A search of crystals of three elements for a specified effective hole mass

Which of 11 crystals of three elements has an effective hole mass of 0.995 mₑ, within 0.050 mₑ? We calculated the effective hole mass with WC in Quantum ESPRESSO 7.5, one candidate at a time. These calculations were performed on structures relaxed earlier with PBE.

As a starting point, the table below lists the minimum direct gap of each candidate as obtained in earlier calculations.

| candidate | structure | minimum direct gap (eV) |
|---|---|---|
| ScInN2 | P4/nmm | 0.59 |
| ScNbO4 | P-4m2 | 2.10 |
| CdPbTe2 | P3m1 | 0.64 |
| Na2ZnTe2 | P2_1/c | 1.62 |
| LuNbO4 | P-4m2 | 2.06 |
| Al4AsP3 | Amm2 | 1.33 |
| B2PN | P3m1 | 0.86 |
| NbAsO4 | Cmcm | 1.39 |
| TiSiC2 | R3m | 1.34 |
| MgV2O6 | C2/m | 2.59 |
| TlReS4 | I4_1/amd | 1.09 |

Earlier results establish a tendency within crystals of three elements: those with a larger minimum direct gap mostly have a larger effective hole mass. The candidates were chosen with this in mind.

1. For Al4AsP3, the first candidate, the calculation yields 0.292 mₑ.
2. Since the result is too low, LuNbO4, whose minimum direct gap is larger at 2.06 eV, was calculated next, giving 1.496 mₑ.
3. Linear estimation from the two most recent results points to a minimum direct gap of about 1.76 eV. Among the remaining crystals, Na2ZnTe2, with 1.62 eV, is closest and gave 0.438 mₑ.

The search concluded without a match. On the basis of the results obtained and the rule that guided the selection, the desired crystal should have a minimum direct gap between 1.62 eV and 2.06 eV, but none of the untried candidates falls within this interval. The closest result was that of LuNbO4, at 1.496 mₑ.